## Picking a crystal by its net spin moment per atom from crystals of two elements

Here we have 12 crystals of two elements, and we look for one with a net spin moment per atom of 1.56 μB, within 0.06 μB. The net spin moment per atom is calculated for one candidate at a time with vdW-DF-C09 in SIESTA. Before these calculations, the crystal structures had been relaxed with a different method, PBE.

The table below lists the density of states near the Fermi level for each candidate, taken from earlier calculations.

```
candidate  structure  DOS within 0.2 eV of the Fermi level (states/eV per atom)
Mn7Co           Pmmm                                                       1.29
FeNi5          P-3m1                                                       1.40
Co2Ru      CdI2 type                                                       1.53
Co6Pd           C2/m                                                       1.14
CoPt            R-3m                                                       1.13
FeNi            R-3m                                                       0.91
FeNi         WC type                                                       0.88
FePt          P4/mmm                                                       0.68
FeNi            C2/m                                                       0.88
NiPt            R-3m                                                       1.57
FeMo2           Fmmm                                                       0.70
CoRu7           Pmmm                                                       1.22
```

Earlier results tell us something useful about crystals of two elements: when the density of states near the Fermi level is higher, the net spin moment per atom is mostly smaller. This guides which candidate we pick.

First we calculate Co6Pd and get a net spin moment per atom of 1.47 μB.

That is too low, so next we try a crystal with a lower density of states near the Fermi level: CoPt, whose density of states near the Fermi level is 1.13 states/eV per atom. It gives 1.08 μB.

Here the rule of thumb fails, since CoPt gives a value further from the target. The density of states near the Fermi level is not all that matters, so we keep searching. To bring the value up, we go to a crystal with a lower density of states near the Fermi level: FeNi (C2/m), at 0.88 states/eV per atom. This gives 1.63 μB.

A straight line through the last two results puts the target at a density of states near the Fermi level of about 0.91 states/eV per atom. Of the crystals left, FeNi (R-3m) comes nearest, with 0.91 states/eV per atom, and it gives 1.61 μB.

This crystal matches the target of 1.56 μB, so we are done after four runs.